We want the mean nearest-neighbour distance of MgO (rock salt) to come to 2.119 Å, within 0.002 Å, and ask which biaxial strain in the (111) plane achieves this. The answer comes from PET-OMat-S calculations in UPET 0.3.1. We can carry out runs at -1.6, -0.8, 0, +0.8 and +1.6 % and at no other settings.

We begin at 0 % and obtain 2.128 Å. So far the value is too high. Physics gives a clear hint here: stretching a crystal usually moves its atoms apart. Following that hint, we move to -1.6 % and obtain 2.110 Å. Drawing a straight line through the last two results, we expect the target at roughly -0.80 %. We run at -0.8 %, the closest available setting, and obtain 2.119 Å. This result lies within the tolerance, which completes the search.